## Matching a wanted band gap across crystals of space group Imm2

Which of 12 crystals of space group Imm2 has a band gap of 0.28 eV, within 0.06 eV? We calculate the band gap for one candidate at a time, with PBEsol+D3(BJ) in GPAW. Before these calculations we relax all structures with r2SCAN.

Each candidate comes with a known mean atomic mass, listed below.

| candidate | mean atomic mass (u) |
|---|---|
| AlGa2As2P | 57.87 |
| Mg2Zn2CdO5 | 37.18 |
| Al4GaP5 | 33.25 |
| Ga3As2N | 62.17 |
| In5SbAs4 | 99.55 |
| Cu2SiTe3 | 89.66 |
| AlIn2As3 | 80.23 |
| AlIn2P3 | 58.26 |
| Al2SeS2 | 39.41 |
| BaSrPb2O6 | 73.53 |
| Cs2Al2As2O7 | 44.74 |
| Al5P4N | 27.28 |

Among crystals of space group Imm2, a higher mean atomic mass mostly goes with a smaller band gap, as earlier results show. This guides our next pick. We start with Cs2Al2As2O7. The result is 3.60 eV. Above the target. Next comes In5SbAs4, with a higher mean atomic mass of 99.55 u. It gives 0.00 eV. A straight line through the last two results puts the target at a mean atomic mass of about 95.29 u. Cu2SiTe3 comes nearest among those left, with 89.66 u. It gives 0.00 eV. The result lies below the target. The next candidate needs a lower mean atomic mass. We take AlIn2As3 (80.23 u) and get 0.26 eV. This crystal meets the target. No further calculation is needed.